Among 13 crystals that contain platinum, we look for one whose maximum atomic spin moment equals 3.270 μB, within 0.100 μB, calculating one candidate after another with PBE in VASP 6.6.1. All calculations use structures relaxed beforehand with PBEsol.

From earlier calculations, the density of states near the Fermi level of every candidate is already known:

```json
[
  {"candidate": "NiCu2Pt", "structure": "Cm", "DOS within 0.2 eV of the Fermi level (states/eV per atom)": 0.9},
  {"candidate": "Co2NiPt", "structure": "P3m1", "DOS within 0.2 eV of the Fermi level (states/eV per atom)": 0.9},
  {"candidate": "Fe4Pt", "structure": "I4/mmm", "DOS within 0.2 eV of the Fermi level (states/eV per atom)": 1.0},
  {"candidate": "Ni3Pt", "structure": "Pmmm", "DOS within 0.2 eV of the Fermi level (states/eV per atom)": 1.5},
  {"candidate": "Co2Ni3Pt3", "structure": "Pmmm", "DOS within 0.2 eV of the Fermi level (states/eV per atom)": 1.4},
  {"candidate": "Ni3Pd2Pt3", "structure": "Pmmm", "DOS within 0.2 eV of the Fermi level (states/eV per atom)": 1.6},
  {"candidate": "Fe2Ni3Pt3", "structure": "Pmmm", "DOS within 0.2 eV of the Fermi level (states/eV per atom)": 0.9},
  {"candidate": "MnFe3Pd2Pt2", "structure": "Pmmm", "DOS within 0.2 eV of the Fermi level (states/eV per atom)": 1.1},
  {"candidate": "CoPt", "structure": "P4/mmm", "DOS within 0.2 eV of the Fermi level (states/eV per atom)": 1.1},
  {"candidate": "MnGaPt", "structure": "P6_3/mmc", "DOS within 0.2 eV of the Fermi level (states/eV per atom)": 0.6},
  {"candidate": "Fe7Pt", "structure": "Cmmm", "DOS within 0.2 eV of the Fermi level (states/eV per atom)": 0.6},
  {"candidate": "Co2Ni5Pt", "structure": "P4/mmm", "DOS within 0.2 eV of the Fermi level (states/eV per atom)": 1.4},
  {"candidate": "Fe2CoCu3Pt2", "structure": "Pmm2", "DOS within 0.2 eV of the Fermi level (states/eV per atom)": 0.7}
]
```

The choice follows a trend in earlier results for crystals that contain platinum: where the density of states near the Fermi level is higher, the maximum atomic spin moment is mostly smaller.

We start with Co2Ni3Pt3, which gives 1.829 μB. Too low, so we turn to NiCu2Pt, whose density of states near the Fermi level of 0.9 states/eV per atom is lower. It gives 0.197 μB. The value for NiCu2Pt departs from the target instead of approaching it, so the density of states near the Fermi level alone does not guide the search reliably. Further candidates follow. Since the value is too low, the next choice is MnGaPt, with a lower density of states near the Fermi level of 0.6 states/eV per atom. The calculation returns 3.293 μB. With this result, the crystal matches the target, and the search finishes.